The task is to find which of 12 crystals that contain lithium has a band gap of 8.49 eV, within 0.30 eV. The band gap is calculated for one candidate at a time with r2SCAN in the unnamed plane-wave code. Values of the volume per atom, known from earlier calculations, are available for every candidate:

```
candidate	volume per atom (Å³)
Li3AlGa2O6 (Cm)	10.49
LiTaO3 (R3c)	10.51
Li2GeF6 (P321)	10.26
LiNbS3 (R3c)	19.53
Li6SiSn2F18 (P3)	10.77
LiTaO3 (cubic perovskite)	12.14
NaLiCO3 (P6_3/mmc)	11.77
Li2HfF6 (P-31m)	10.86
Li3As (Fm-3m)	14.25
LiAlO2 (R3m)	10.01
Li2SnF6 (P321)	11.28
LiLuRhSb (F-43m)	17.41
```

Earlier results for crystals that contain lithium show that those with a larger volume per atom mostly have a smaller band gap. The search uses this to choose the next candidate.

For LiNbS3, the first candidate, the result is 1.08 eV. Too low. The next candidate, Li2HfF6, has a smaller volume per atom of 10.86 Å³ and gives 8.30 eV. This crystal is the one that was looked for, and the search ends after two runs.